The question is at what pressure the lattice parameter a of Si3N4 (I-43d) reaches 6.419 Å, to within 0.006 Å. It is answered by calculations with SevenNet-0 in SevenNet. We can run at 0, 4, 8, 12 and 16 GPa and at no other settings.

Starting at 0 GPa, the result is 6.483 Å. Current result too high. Physically, pressure usually shortens the lattice parameters. That points towards 8 GPa, which returns 6.420 Å. That is near enough to 6.419 Å. Search finished after two runs.